Sought here is the biaxial strain in the (0001) plane that gives AlN (wurtzite) a density of 3.16 g/cm³ within 0.01 g/cm³. The values come from PBEsol in Quantum ESPRESSO. At settings other than -1, 0, +1 and +2 %, no runs can be done.

The search begins at 0 %, with a result of 3.25 g/cm³. It is known that stretching a crystal usually lowers its density. With the current value too high, that points to +2 %, and the run there gives 3.16 g/cm³. The target of 3.16 g/cm³ is met within the tolerance, and the search is complete after two runs.